# How to screen crystals of space group F-43m that contain fluorine for a target elastic constant C12

Here we look for a crystal with an elastic constant C12 of 48 GPa, within 3 GPa, among 12 crystals of space group F-43m that contain fluorine. One candidate at a time is calculated with PBE using VASP.

Here is the formation energy of every candidate, taken from earlier calculations:

```
candidate    formation energy (eV/atom)
Sc2ZnN2F2                        −1.845
KAgGeF6                          −2.266
MgSc4ZnN4F4                      −2.091
NaTiTlF6                         −2.992
KNaTiF6                          −3.238
Li4FeF7                          −2.705
KAgSiF6                          −2.647
RbNaTiF6                         −3.237
CsRbSiF6                         −3.145
CsRbGeF6                         −2.758
KNaGeF6                          −2.708
KAgSnF6                          −2.269
```

Here a trend helps: among crystals of space group F-43m that contain fluorine, a higher formation energy mostly goes with a higher elastic constant C12, according to earlier results. This guides which candidate to try next. The first candidate is KNaTiF6, and its elastic constant C12 comes out as 16 GPa. That falls short, so the next candidate is Li4FeF7, with a higher formation energy of −2.705 eV/atom. Its result is 49 GPa. This is the crystal we were looking for, so the search is finished.